**Looking through crystals that contain lead for the right density of states near the Fermi level**

My goal was to find, among 9 crystals that contain lead, one whose density of states near the Fermi level comes to 0.411 states/eV per atom within 0.020 states/eV per atom. I ran LDA calculations in the unnamed plane-wave code for one candidate at a time.

For each candidate, the volume per atom is known from calculations done before:

```
candidate,structure,volume per atom (Å³)
BaRu2PbO6,Imm2,12.0
SiGe4Sn2Pb,Pm,26.5
Ag2GePbO4,P-3m1,14.6
CdPbTe2,R-3m,29.1
Mn3Ge2Pb,P6/mmm,15.2
VSnPbC,Pmm2,20.6
Ti2Sn2Pb3C3,R3m,19.8
Ge2Pb2Te3Se3,Cm,26.3
Si2Pb3C,I-4m2,25.0
```

For crystals that contain lead, previous results suggest that a larger volume per atom tends to mean a lower density of states near the Fermi level, and I picked candidates accordingly. I started with Ti2Sn2Pb3C3, whose density of states near the Fermi level came out at 0.725 states/eV per atom. Too high. Next I took CdPbTe2, whose volume per atom is larger (29.1 Å³), and got 0.152 states/eV per atom. A linear estimate from the two latest results gives a volume per atom near 24.9 Å³. I picked Si2Pb3C, whose volume per atom of 25.0 Å³ is closest, and found 0.228 states/eV per atom. As the last result was too low, the search moved to a smaller volume per atom and took VSnPbC (20.6 Å³), giving 0.641 states/eV per atom. In short, the search is over and nothing matched. The rule behind the search, together with what I have seen so far, puts the wanted volume per atom between 20.6 Å³ and 25.0 Å³. Not one of the candidates left to try lies between those values. Across four runs, the closest I came was Si2Pb3C, at 0.228 states/eV per atom.